The task is to find, among 13 films with (11-20) faces, a crystal whose ionisation energy is 5.6 eV to within 0.1 eV. The ionisation energy is computed with BLYP in SIESTA 5.4.2, one crystal after another. We did not relax the structures again, since they had already been relaxed with PBE. The table below lists the band gap for each candidate, taken from earlier calculations.

```
candidate	crystal structure	film	band gap (eV)
CdPbSeS(11-20)	R3m	8.5 Å	1.77
Cd2HgSeS2(11-20)	P3m1	4.3 Å	1.92
B4AsPN2(11-20)	R3m	5.9 Å	0.96
Li2NbBiO6(11-20)	R-3	5.3 Å	1.03
Na3I2Cl(11-20)	P-3m1	4.4 Å	3.90
MgZn4Se4S(11-20)	R3m	8.1 Å	2.33
Pb4TeSeS2(11-20)	R3m	11.0 Å	0.85
ZnGeN2(11-20)	R3m	8.1 Å	0.43
CaZrPN(11-20)	R3m	3.5 Å	1.71
YScInN3(11-20)	P3m1	10.1 Å	1.00
Y2Ni2BiSb(11-20)	R3m	4.5 Å	0.49
YAlO3(11-20)	R-3c	5.3 Å	4.10
Si3Ge(11-20)	R3m	5.9 Å, H-capped	1.68
```

Earlier results for films with (11-20) faces show that those with a larger band gap mostly have a higher ionisation energy. We use this to decide which candidate to try next.

The first candidate is Y2Ni2BiSb(11-20), and its ionisation energy comes out as 2.9 eV. As the value falls short of the target, the next candidate is chosen with a larger band gap. This is Na3I2Cl(11-20) (3.90 eV), which yields 5.5 eV. The calculation for Na3I2Cl(11-20) gives 5.5 eV, which meets the target of 5.6 eV, after two runs.